Which of 12 crystals of two elements has a transverse speed of sound of 3.179 km/s, within 0.100 km/s? To answer this, we calculate the transverse speed of sound with rev-vdW-DF2 in VASP 6.6.1, one candidate at a time. Each candidate's mean nearest-neighbour distance has been calculated before, and the values are summarised below.

| candidate | structure | mean nearest-neighbour distance (Å) |
|---|---|---|
| WO3 | P6/mmm | 1.91 |
| BAs | zinc blende | 2.08 |
| PbS | NiAs type | 3.00 |
| ZnO | rock salt | 2.15 |
| PbSe | rock salt | 3.08 |
| YZn | CsCl type | 3.07 |
| TiS2 | Pa-3 | 2.45 |
| SiC | zinc blende | 1.89 |
| SnSe | rock salt | 3.01 |
| WS2 | Pa-3 | 2.42 |
| Cu3Pt | Cu3Au type | 2.62 |
| GeSe | rock salt | 2.82 |

In earlier results for crystals of two elements, the mean nearest-neighbour distance and the transverse speed of sound have mostly moved in opposite directions, so that a larger mean nearest-neighbour distance usually means a lower transverse speed of sound. We follow this pattern when choosing the next candidate. The search starts with PbSe, which gives 1.882 km/s. That is too low, so the next candidate should have a smaller mean nearest-neighbour distance: GeSe, at 2.82 Å. It gives 2.808 km/s. A linear estimate from the two most recent results suggests a mean nearest-neighbour distance of roughly 2.72 Å. The closest candidate left is Cu3Pt, at 2.62 Å, which yields 2.133 km/s. With Cu3Pt, the value moved away from the target rather than towards it. The mean nearest-neighbour distance alone does not decide the outcome, so the search goes on. As the value falls short of the target, a crystal with a smaller mean nearest-neighbour distance is chosen next. This is WS2, at 2.42 Å, and the result is 2.729 km/s. Joining the last two results with a straight line points to a mean nearest-neighbour distance near 2.27 Å. The closest remaining candidate is ZnO, at 2.15 Å, which yields 3.139 km/s. Since the result lies within the tolerance of the target, this is the crystal we were searching for.